The aim is to find which of 10 crystals that contain silver has a minimum direct gap of 3.09 eV, within 0.10 eV. The minimum direct gap is calculated for one candidate at a time with HSE06 in the unnamed plane-wave code. Before these calculations, the structures had been relaxed with r2SCAN.

The table below lists each candidate together with its mean atomic mass, which is already known.

```
candidate	structure	mean atomic mass (u)
Zn2AlAgSe4	I-42m	73
BeAg2SnSe4	I-4	82
Ag2S3	Fdd2	62
Ag2SiTe3	Cmc2_1	104
AlAgO2	R-3m	42
AgSiBO4	I-4	30
ZnAg2GeTe4	I-4	108
GaAgSe2	I-42d	84
InAgHg2Te4	I-42m	142
AlGaAg2S4	I-4	55
```

In selecting candidates, use was made of the observation that crystals that contain silver with a higher mean atomic mass mostly have a smaller minimum direct gap, according to earlier results.

1. The first calculation, for Zn2AlAgSe4, yields a minimum direct gap of 2.22 eV.
2. To raise the result, a candidate with a lower mean atomic mass is selected: AlGaAg2S4 (55 u), giving 2.71 eV.
3. The straight line through the two latest results indicates a mean atomic mass of about 41 u. Among those left, AlAgO2, at 42 u, is nearest. It yields 4.17 eV.

Within the set of candidates, the search produced no match. According to the results and the rule governing the search, a mean atomic mass between 42 u and 55 u would be required. No untried candidate has a value in this interval. The result closest to it was 2.71 eV, for AlGaAg2S4.